We want the pressure at which TaSbCl8 (Cmmm) has a lattice parameter b of 9.38 Å, within 0.03 Å. The calculations for this are done with PET-OMat-S+D3(BJ) in UPET 0.3.1. One practical point before we go on: calculations can be done only at 0, 0.5, 1, 1.5 and 2 GPa.

At 0 GPa, the first calculation gives 10.07 Å.
Our result is too high, so we need to move the setting. We know that pressure usually shortens the lattice parameters. That points us to 1 GPa, which gives 9.63 Å.
A linear estimate based on the last two runs points to about 1.57 GPa. At 1.5 GPa, the nearest available setting, the result is 9.49 Å.
If we draw a straight line through the last two results, it hits the target at about 1.89 GPa. We run the nearest available setting, 2 GPa, and get 9.38 Å.
Good, that lies within the tolerance of the target value. The search ends here.